# Search over share of Zn replaced by Mg for a wanted volume per atom of ZnSe (zinc blende)

The aim was to find the share of Zn replaced by Mg at which the volume per atom of ZnSe (zinc blende) reached 24.80 Å³, within 0.20 Å³. Calculations with PBEsol in CP2K were used to answer this. The set of settings at which runs could be made was restricted to 0, 25, 50, 75 and 100 %.

The first run, at 100 %, gave 27.03 Å³. A value that was too high came from the first run, which had used the setting at the end of the range. The search therefore continued with 75 % on the only side left, and this run gave 25.89 Å³.

A straight line through the last two runs reached the target at about 51 %. The nearest setting available was 50 %, which gave 24.81 Å³. With the result within the tolerance around the target of 24.80 Å³, the search was complete after three runs.